Screening of crystals of three elements for a set minimum direct gap

Here, 14 crystals of three elements are candidates, and the task is to find one whose minimum direct gap is 0.601 eV, within 0.100 eV. Minimum direct gap is calculated for each in turn with PBE in Quantum ESPRESSO. Before these calculations, all structures were relaxed with PBEsol. Known values of mean atomic mass for all candidates are as follows.

| candidate | structure | mean atomic mass (u) |
|---|---|---|
| KCu3O2 | R-3m | 43.6 |
| HgPdP4 | Pc | 71.8 |
| AlGa2Sb3 | P3m1 | 88.6 |
| InAlN2 | R3m | 42.5 |
| HgPtF6 | R-3m | 63.7 |
| SnSO | P2_13 | 55.6 |
| Bi2SO2 | I4/mmm | 96.4 |
| GaIn3P4 | Amm2 | 67.3 |
| AlIn2P3 | I-4m2 | 58.3 |
| Na2CuCl3 | P-3m1 | 36.0 |
| SnCO4 | Cc | 32.5 |
| ZrSO | P2_13 | 46.4 |
| HfSi2O6 | C222 | 36.7 |
| NaCu3O2 | R-3m | 40.9 |

The choice is guided by earlier results for crystals of three elements: those with a higher mean atomic mass mostly have a smaller minimum direct gap.

The search begins with ZrSO, which gives 3.110 eV. AlGa2Sb3 follows, as its mean atomic mass of 88.6 u is higher and the last result was too high. The result is 0.271 eV. Since the result is too low, HgPdP4 is chosen for its lower mean atomic mass (71.8 u). It gives 0.585 eV. Here the result falls within the tolerance, identifying this crystal as the one looked for.